## Screening films with (001) faces that contain oxygen for a target work function

The target is a work function of 1.92 eV, within 0.20 eV, among 10 films with (001) faces that contain oxygen. We evaluate the candidates singly with r2SCAN in the unnamed code. Earlier calculations give the mean nearest-neighbour distance of each candidate, as the table lists.

| candidate | crystal structure | film | mean nearest-neighbour distance (Å) |
|---|---|---|---|
| IrO2(001) | Pa-3 | 7.3 Å | 1.938 |
| HfNbO4(001) | I4_1/a | 10.4 Å | 1.982 |
| Sr2CrO4(001) | I4/mmm | 18.8 Å | 2.095 |
| IrWO4(001) | P2_1/c | 5.2 Å | 1.874 |
| Sr2AlO4(001) | I4/mmm | 18.7 Å | 2.090 |
| TiWO4(001) | P-42_1m | 11.6 Å | 1.915 |
| Sr2FeO3(001) | Immm | 12.4 Å | 2.171 |
| CsSeO4(001) | I4_1/amd | 7.3 Å | 1.882 |
| RuO2(001) | rutile | 20.1 Å | 1.915 |
| Ti2AlO5(001) | Cmcm | 9.7 Å | 1.844 |

Earlier results for films with (001) faces that contain oxygen show that those with a larger mean nearest-neighbour distance mostly have a smaller work function. This guides the choice of candidates.

RuO2(001) comes first and gives 4.41 eV. The result exceeds the target. We therefore pick Sr2CrO4(001), whose mean nearest-neighbour distance is larger at 2.095 Å, and obtain 2.97 eV. Since the value lies above the target, we choose a larger mean nearest-neighbour distance and calculate Sr2FeO3(001) (2.171 Å), which gives 1.36 eV. After three runs, the search ends without a match. The results so far and the search rule place the mean nearest-neighbour distance of the wanted crystal between 2.095 Å and 2.171 Å, yet none of the untried candidates falls in that range. The closest result belongs to Sr2FeO3(001), at 1.36 eV.